We look among 13 crystals that contain niobium for one whose density is 7.489 g/cm³, to within 0.100 g/cm³. Each candidate is calculated separately with PBE in VASP.

Known beforehand, the mean atomic mass of the candidates:

```
candidate	mean atomic mass (u)
Nb2NiWMo4 (P4/nmm)	101.52
Ta2NbP3 (P-6m2)	91.29
NbMo (P4/mmm)	94.43
TaNbAl2 (I4/mmm)	81.95
Ti2TaNbMo4 (P2_1/m)	94.17
NbVTl6O8 (Amm2)	93.63
Nb3Ga2 (P4/mbm)	83.63
NbW2O8 (Amm2)	53.51
KLaNb2Se6 (P4/mmm)	83.76
Hf2Nb4B5 (C2)	71.15
Ta3Nb3C4 (P3m1)	86.96
ZrNb5C6 (C2/m)	52.32
Nb4C3N (Fmm2)	52.71
```

For crystals that contain niobium, earlier results point one way: a higher mean atomic mass mostly comes with a higher density. The choice of candidate follows this. Ta2NbP3 first. Its density is 9.500 g/cm³. Too high, so we go to a lower mean atomic mass: Hf2Nb4B5 (71.15 u), which gives 8.551 g/cm³. Since that is too high, we pick a crystal with a lower mean atomic mass, namely NbW2O8 at 53.51 u. It gives 7.444 g/cm³. That settles it. This crystal is the one looked for.